The biaxial strain in the (110) plane at which TiN (rock salt) reaches a target mean nearest-neighbour distance

We determine the biaxial strain in the (110) plane at which TiN (rock salt) has a mean nearest-neighbour distance of 2.117 Å. The tolerance is 0.001 Å. Calculations use PBEsol as implemented in VASP. Calculations are available only at 0, +1, +2 and +3 %.

The initial setting is 0 %. It yields 2.103 Å. The current result is too low. It is known that stretching a crystal usually moves its atoms apart. This points to +1 %, which yields 2.108 Å. Fitting a straight line to the last two points gives roughly +2.8 %. The nearest setting we can use is +3 %. It returns 2.117 Å. It matches 2.117 Å within the tolerance. The search ends after three runs.